Looking for the pressure that puts the volume per atom of BaF2 (fluorite) at 19.860 Å³ to within 0.100 Å³, using r2SCAN calculations in GPAW. The available settings are limited to 0, 2, 4, 6 and 8 GPa, and the answer must be sought among these.

First run at 2 GPa: 19.265 Å³. With the value too low and knowing that pressure lowers the volume per atom, we step over to 0 GPa. That run gives 19.857 Å³. This falls within the tolerance of the target, and the search ends after two runs.